Finding the biaxial strain in the (010) plane that gives Si11Ge5 (Pm) a target volume per atom

The question addressed here is what biaxial strain in the (010) plane gives Si11Ge5 (Pm) a volume per atom of 21.18 Å³, to within 0.07 Å³. Each step is a calculation with r2SCAN, carried out in VASP 6.6.1. The available settings are limited to -2, -1, 0, +1 and +2 %.

The first run, at 0 %, gives 20.85 Å³. It is known that stretching a crystal usually gives it more volume. As the value at this point was too low, +2 % was chosen next and returned 21.54 Å³.

A straight line through the last two runs reaches the target at about +1.0 %. The nearest available setting is +1 %, which gives 21.19 Å³. This meets the target within the tolerance, and the search finished after three runs.